This report tracks a search for the strain along [0001] under uniaxial stress that brings the uniaxial stress of MgZn2CdO4 (R3m) to 3.692 GPa within 0.400 GPa, using r2SCAN in VASP. Runs are possible only at -2, -1, +1 and +2 %.

The first result, at -1 %, is -1.805 GPa. The value so far is too low. Since more stretching needs more tensile stress, the next run used +1 %, which gave 1.822 GPa.

By a straight line through the last two points, the target lies near +2.0 %. At +2 %, the closest available, the result is 3.687 GPa. This is within tolerance of the target, so the search ends.